This section seeks the biaxial strain in the (11-20) plane that brings the density of CaZn2P2 (P-3m1) to 4.20 g/cm³, within 0.01 g/cm³. The calculations are done with PBEsol in VASP. Within this work, runs are possible at -1.5, -0.75, 0, +0.75 and +1.5 % and at no other settings.

At 0 %, the first run yields 4.17 g/cm³. It is known that stretching a crystal usually lowers its density. With the present value too low, the next run therefore uses -1.5 %, which yields 4.27 g/cm³. According to a linear estimate from the last two runs, the target lies near -0.45 %. The closest available setting, -0.75 %, gives 4.22 g/cm³. Between the neighbouring settings -0.75 % and 0 %, the results bracket the target of 4.20 g/cm³ without either falling inside the tolerance. The search therefore finds no suitable setting. Closest is -0.75 %, which gives 4.22 g/cm³, and a straight line between the two results meets the target at about -0.45 %.